### Screening crystals of space group Cm that contain nitrogen by effective electron mass

We have 10 crystals of space group Cm that contain nitrogen and want one whose effective electron mass is 0.275 mₑ, give or take 0.010 mₑ. We calculate the effective electron mass for one candidate after another with PBE in VASP 6.6.1.

The table below collects the band gap of each candidate, as earlier calculations give it.

```
candidate,band gap (eV)
Ga2B3P2N3,1.078
ScIn5N6,0.380
YScGa2N4,1.271
YScAl2N4,1.071
ScGa5N6,1.934
YScIn2N4,1.054
ScAl3In2N6,1.670
ScAl3In4N8,0.984
Si2Ge2SN4O,3.317
ScAl2GaN4,2.912
```

Here the band gap helps us. For crystals of space group Cm that contain nitrogen, earlier results show that a larger band gap mostly means a larger effective electron mass, so we pick candidates accordingly. We try ScAl3In2N6 first and find 0.239 mₑ. The result is below the target, so we go for a larger band gap. With ScGa5N6, at 1.934 eV, we get 0.195 mₑ. That goes against the rule of thumb: ScGa5N6 takes us away from the target. Clearly band gap isn't the whole story, so we continue. Since we're below the target, we try ScAl2GaN4, with its larger band gap of 2.912 eV. It gives 0.282 mₑ. So this is the crystal we are looking for, and we stop after three runs.